## Finding the biaxial strain in the (001) plane that gives AlGaO3 (C2/m) a chosen minimum direct gap

We want the minimum direct gap of AlGaO3 (C2/m) to come to 3.65 eV, within 0.02 eV, and ask which biaxial strain in the (001) plane achieves this. The answer comes from PBEsol calculations in Quantum ESPRESSO 7.5. We can carry out runs at -0.75, 0, +0.75 and +1.5 % and at no other settings.

Our first calculation is made at 0 %. It gives 3.52 eV.

This is too low, and a single run does not tell us which way to go. A second run at +0.75 % gives 3.37 eV.

By a straight-line estimate from the two latest runs, we need about −0.65 %. The closest setting is −0.75 %, which gives 3.65 eV.

This meets the tolerance, and no further runs are needed.

The table below lists all runs described above, in the order in which they were carried out.

| strain (%) | minimum direct gap (eV) |
|---|---|
| 0 | 3.52 |
| 0.75 | 3.37 |
| −0.75 | 3.65 |